We want the biaxial strain in the (0001) plane that brings the volume per atom of LiAlPI (P6_3mc) to 25.964 Å³, to within 0.080 Å³. Calculations with PBEsol in VASP 6.6.1 are used to find it. Only the settings -2, -1, 0, +1 and +2 % can be used for runs.

A first run at 0 % yields 25.541 Å³. The current value is too low. Since stretching a crystal usually gives it more volume, the next setting has to lie on the side that corrects this, which is +1 %. It gives 25.958 Å³. That is close enough to 25.964 Å³ to fall within the tolerance, and the search stops after two runs.